Adjusting the pressure to reach a target density in TiNb4CN4 (R3m)

We look for the pressure at which TiNb4CN4 (R3m) has a density of 7.80 g/cm³. A result within 0.01 g/cm³ of this counts as a match. All runs use r2SCAN in the unnamed plane-wave code. It helps to know from the start that runs are possible only at 0, 2.5, 5 and 7.5 GPa and at no setting in between.

The first run, at 0 GPa, gives 7.63 g/cm³. At this point the result is too low. Here a basic fact helps us: pressure raises the density. Following it, we choose 5 GPa for the next run and obtain 7.75 g/cm³. A straight line through the last two runs reaches the target at about 7.1 GPa. The nearest setting available is 7.5 GPa, and it gives 7.80 g/cm³. This is close enough to the target of 7.80 g/cm³, so the search ends after three runs.